Finding the pressure that gives AlGaIn2O6 (P-6m2) a chosen band gap

The question here is which pressure gives AlGaIn2O6 (P-6m2) a band gap of 1.92 eV, to within 0.02 eV. Calculations with PBE, run in Quantum ESPRESSO, are used to answer it. The possible settings for a run are limited to 0, 3, 6 and 9 GPa, so the answer has to be found among these values.

At 0 GPa, the starting point, the calculation gives 1.68 eV. The starting setting was the most extreme one available, and the value it produced was too low. It follows that the answer must lie among the settings on one side only. The next step therefore takes 6 GPa, with the result 1.92 eV. The result lies close enough to the target of 1.92 eV, and the search stops after two runs.